For 10 crystals that contain gallium, the question is which one has a minimum direct gap of 1.44 eV within 0.20 eV. Runs use HSE03 with the unnamed plane-wave code, one crystal at a time. All crystal structures are those relaxed with PBE before the present runs.

Known values of mean atomic mass for all candidates:

<table>
<tr><th>candidate</th><th>structure</th><th>mean atomic mass (u)</th></tr>
<tr><td>GaInCu2O4</td><td>P-6m2</td><td>46.95</td></tr>
<tr><td>GaInO3</td><td>Cm</td><td>46.51</td></tr>
<tr><td>GaInAg2O4</td><td>P-6m2</td><td>58.03</td></tr>
<tr><td>YAl3Ga2N6</td><td>P3m1</td><td>32.78</td></tr>
<tr><td>KGaF4</td><td>I-4m2</td><td>30.80</td></tr>
<tr><td>Sc3AlGaN5</td><td>R3m</td><td>30.16</td></tr>
<tr><td>YAl6GaO12</td><td>P1</td><td>25.63</td></tr>
<tr><td>Li2GaInO4</td><td>P-6m2</td><td>32.80</td></tr>
<tr><td>GaInN2</td><td>Pna2_1</td><td>53.14</td></tr>
<tr><td>GaBP2</td><td>P3m1</td><td>35.62</td></tr>
</table>

Earlier results for crystals that contain gallium show that those with a higher mean atomic mass mostly have a smaller minimum direct gap. This trend guides the choice of candidates, and it applies only to crystals that contain gallium. The search begins with Li2GaInO4, whose minimum direct gap comes out at 3.24 eV. Above target, so a higher mean atomic mass is needed. GaInO3, at 46.51 u, gives 2.55 eV. This is too high, so a crystal with a higher mean atomic mass is next: GaInN2, with 53.14 u. It gives 1.37 eV. This crystal is the one sought, and the search ends after three runs.